Target: a density of 8.5 g/cm³ (tolerance 0.1 g/cm³) among 12 crystals that contain oxygen. I run SevenNet-l3i5 in SevenNet on one candidate after another.

The mean atomic mass of each candidate, known before the search:

\begin{tabular}{lrr}
\hline
candidate & structure & mean atomic mass (u) \\
\hline
HfTiTa2O8 & Cmm2 & 60 \\
TaNO & C2/m & 70 \\
Ga2O3 & R-3c & 37 \\
CoSb2O6 & P4\_2/mnm & 44 \\
ZnAlGaO4 & R3m & 32 \\
Ca4AgAuO6 & C2/m & 47 \\
Ba2NbRuO6 & Fm-3m & 56 \\
Mg3BeO4 & P3m1 & 18 \\
MgGe3O4 & P2\_1/m & 38 \\
Ba2LaNbO6 & Fm-3m & 60 \\
LaAlO3 & R-3c & 43 \\
HfSn3O8 & C2/m & 55 \\
\hline
\end{tabular}

For crystals that contain oxygen, earlier results suggest that the density is mostly higher where the mean atomic mass is higher. I pick candidates on that basis.

First candidate: HfSn3O8. Its density comes out as 7.2 g/cm³.

Since the value is too low, I pick TaNO, whose mean atomic mass is higher at 70 u. Result: 8.5 g/cm³.

This is the crystal I was looking for, and the search ends after two runs.